The aim is to locate the biaxial strain in the (010) plane for which the density of ZrHfN2 (Pmma) comes to 10.87 g/cm³ within 0.03 g/cm³, using r2SCAN in VASP. Keep in mind that the available settings are limited to -3.6, -2.4, -1.2 and 0 %.

The first run, at 0 %, gives 10.49 g/cm³.

Because stretching a crystal usually lowers its density, a result that is too low points toward -1.2 %. Running that setting gives 10.67 g/cm³.

Following a linear estimate based on the last two runs, the target lies near -2.5 %. The nearest available choice, -2.4 %, gives 10.86 g/cm³.

That is within the tolerance of the target, so the search stops here.